## The pressure at which NaH2ClO (Cmcm) attains a prescribed lattice parameter a

The pressure is varied until the lattice parameter a of NaH2ClO (Cmcm) lies within 0.02 Å of 7.75 Å. The lattice parameter a is obtained with PET-OMat-S in UPET. Only the settings 0, 1.5, 3 and 4.5 GPa are available for calculation.

Starting at 0 GPa, the result is 8.08 Å. The last result was too high. The relevant physical fact is that pressure usually shortens the lattice parameters. Accordingly, 1.5 GPa was chosen next. This run gave 7.93 Å. A linear estimate gives about 3.3 GPa. The nearest setting that can be used is 3 GPa. It gives 7.82 Å. Drawing a straight line through the last two runs gives about 4.0 GPa. At 4.5 GPa, the nearest available setting, the result is 7.74 Å. The target is met within the tolerance. The search ends with this run.